Here 10 crystals of four elements are searched for a band gap of 0.360 eV, within 0.090 eV. r2SCAN runs in VASP take them one after another. Below, the formation energy of each candidate, taken from earlier calculations.

```
candidate   structure  formation energy (eV/atom)
GeSnTeSe         P4mm                       -0.21
Ba2CuAuAs2      P-6m2                       -0.99
Ga2CuAgO4       P-6m2                       -1.49
K2TaSbO6       P4/mmm                       -2.37
RbPb2AsBr2      P-6m2                       -1.01
Zn6TeSe3S2       P3m1                       -0.81
YScBN3           Imm2                       -0.98
ZnGa4CdO8       F-43m                       -1.95
CaLi2Ta2O7     I4/mmm                       -3.05
AlGaAg2O4       P-6m2                       -1.83
```

In earlier results on crystals of four elements, formation energies and band gaps mostly move in opposite directions: a higher formation energy, a smaller band gap. That guides the choice.

First up: CaLi2Ta2O7. Result: 2.631 eV. To bring the value down, the next candidate has a higher formation energy: Ba2CuAuAs2 (-0.99 eV/atom). It returns 0.000 eV. Joining the last two results by a straight line points to a formation energy of roughly -1.27 eV/atom. Ga2CuAgO4 lies nearest with -1.49 eV/atom and yields 0.637 eV. Linear estimate from the last two results: a formation energy near -1.27 eV/atom. Of the remaining candidates, RbPb2AsBr2, at -1.01 eV/atom, comes nearest. Result: 0.409 eV. With this result, the crystal sought is identified.